For Si3N4 (P6_3/m), which strain along [0001] under uniaxial stress brings the band gap to 4.75 eV, within 0.02 eV? Each trial is an r2SCAN calculation in VASP. The available settings are -0.5, 0, +0.5 and +1 %. There are no runs at any other setting.

First run, at 0 %: 4.99 eV. That is too high, and one run does not tell us which way to go. So a second run at -0.5 %: it gives 5.10 eV. A linear estimate from the last two runs gives about +1.09 %. The closest available setting is +1 %, and it gives 4.76 eV. That is within the tolerance, so the search stops here.

The table below repeats each run from the text above, in chronological order.

```
strain (%)  band gap (eV)
0                    4.99
-0.5                 5.10
1                    4.76
```